For Si7Ge (Cmm2), which pressure gives a mean nearest-neighbour distance of 2.3330 Å, within 0.0020 Å? Each run is a Tersoff calculation in LAMMPS 22 Jul 2025. Runs can be made only at 0, 1.5, 3 and 4.5 GPa. Settings in between cannot be run.

The first run is at 4.5 GPa. It gives 2.3109 Å. Because pressure usually brings the atoms closer together and the current value is too low, the next setting to try is 3 GPa. This yields 2.3221 Å. The last two runs define a straight line. It hits the target near 1.5 GPa. The run at 1.5 GPa, the nearest setting, gives 2.3340 Å. This lies within the tolerance. The search ends.